For Nb2C (CdI2 type), the aim is to find the pressure at which the c-axis product of resistivity and mean free path comes to 16.428 ×10⁻¹⁶ Ω m², within 0.100 ×10⁻¹⁶ Ω m², using PBEsol calculations in GPAW 26.7.0. Within this work, runs are possible at 0, 3, 6 and 12 GPa and at no other settings.

First, 0 GPa is tried, giving 18.025 ×10⁻¹⁶ Ω m². A value that is too high at an end of the range leaves just one direction to go. So the search moves to 6 GPa. This run gives 16.416 ×10⁻¹⁶ Ω m². Since this result is close enough to the target of 16.428 ×10⁻¹⁶ Ω m², the search ends. By interpolation between the runs, the exact value of 16.428 ×10⁻¹⁶ Ω m² corresponds to about 5.96 GPa.